# How share of Pd replaced by Bi controls the distance to the site's neighbours of PdTe (NiAs type)

Calculations in the unnamed plane-wave code with PBEsol are used here. They should find the share of Pd replaced by Bi at which PdTe (NiAs type) reaches a distance to the site's neighbours of 3.07 Å, within 0.01 Å. Each run must use one of the listed settings. These are 0, 4.17, 6.25 and 12.5 %.

The search begins at 4.17 %, with a result of 3.00 Å. Below target. To learn which way to move, a second run is made at 12.5 %. It gives 3.07 Å. That is close enough to 3.07 Å. The search stops after two runs.